## Which of the crystals that contain selenium has the band gap we want?

Which of 8 crystals that contain selenium has a band gap of 1.43 eV, within 0.05 eV? Calculations with G0W0@HSE06 in VASP, one candidate at a time, can find out. The atoms sit where a prior relaxation with HSE06 placed them.

Known values of mean atomic mass for all candidates are collected below.

```
candidate           mean atomic mass (u)
Y2Cu2SeSO2 (Imma)                     56
SnSe2 (I-42d)                         92
Y4Cu4Se3SO4 (I4mm)                    59
AlAuSe2 (I-42d)                       95
InAgSe2 (I-42d)                       95
AlCuSe2 (I-42d)                       62
Y4Cu4SeS3O4 (I4mm)                    53
Ga2Ag2TeSe3 (C2)                      90
```

Earlier results for crystals that contain selenium show that those with a higher mean atomic mass mostly have a smaller band gap, which helps guide the choice.

A calculation for Y4Cu4Se3SO4 opens the search and yields 2.44 eV.

Since the value is above the target, Ga2Ag2TeSe3 follows, its mean atomic mass of 90 u being higher. It returns 1.52 eV.

The last two points suggest, along a straight line, a mean atomic mass near 93 u. Among those left, SnSe2 is closest at 92 u, and its result is 2.84 eV.

The rule of thumb fails for SnSe2, whose result moves away from the target. Something besides mean atomic mass matters, so more candidates follow. Since the value is above the target, AlAuSe2 follows, its mean atomic mass of 95 u being higher. It returns 1.40 eV.

This is the crystal the search was looking for, found after four runs.